The aim is the pressure at which K4NaCl5 (I4/m) has a minimum direct gap of 5.9 eV (tolerance 0.1 eV). Runs were done with PBE in Quantum ESPRESSO. The setting can only take the values 0, 2, 4 and 8 GPa.

Starting at 0 GPa gives 5.0 eV. Result of the first run is too low, and it was taken at the outermost setting. The search therefore continues on the only side left, with 4 GPa, giving 5.5 eV.

From a linear estimate the target lies at about 7.2 GPa, so next is 8 GPa, the closest available. It gives 5.9 eV. The target was 5.9 eV, and this result is within the tolerance, which ends the search.

All runs described above, in the order they were made:

| pressure (GPa) | minimum direct gap (eV) |
|---|---|
| 0 | 5.0 |
| 4 | 5.5 |
| 8 | 5.9 |